The task is to find the thickness of a film with (11-20) faces at which ZnGeN2 (R3m) has a mean nearest-neighbour distance of 1.8728 Å, within 0.0004 Å. The runs use PBE in GPAW. Runs can be made only at 4.8, 6.4, 8.1 and 9.7 Å. Settings in between cannot be run.

First run: 6.4 Å, giving 1.8649 Å. This is too low. One run does not show the direction. A second run at 4.8 Å gives 1.8521 Å. Wrong direction. So 8.1 Å, on the other side, is next. Result: 1.8730 Å. That meets the tolerance, and the search stops after three runs.